Target mean nearest-neighbour distance for HfSeS (C2/m) through adjustment of the pressure

This section describes a search: at which pressure does the mean nearest-neighbour distance of HfSeS (C2/m) come to 2.571 Å, within 0.002 Å? The calculations were done with PET-MAD-S 1.6+D3(BJ), using UPET. We can run the calculation at 0, 1.5, 3, 4.5 and 6 GPa, and at no other setting.

At 3 GPa, the first calculation gives 2.563 Å.

The result so far is too low, and pressure usually brings the atoms closer together. On that basis the search continues with 0 GPa, which returns 2.581 Å.

Following a straight line through the last two runs leads to roughly 1.7 GPa. The closest available setting, 1.5 GPa, yields 2.572 Å.

Since this is within the tolerance, we stop here.